Using LDA in the unnamed code, we searched for the pressure giving a lattice parameter c of 4.2959 Å for Ti2SiGe (Pmmm), to within 0.0100 Å. Only the settings 0, 5, 10 and 20 GPa were accessible to the calculations.

The search began at 5 GPa, with a result of 4.2055 Å. 0 GPa came next and gave 4.2915 Å. It was chosen because the value had been too low and pressure usually shortens the lattice parameters. That result lay close enough to the target of 4.2959 Å, so no further runs were made.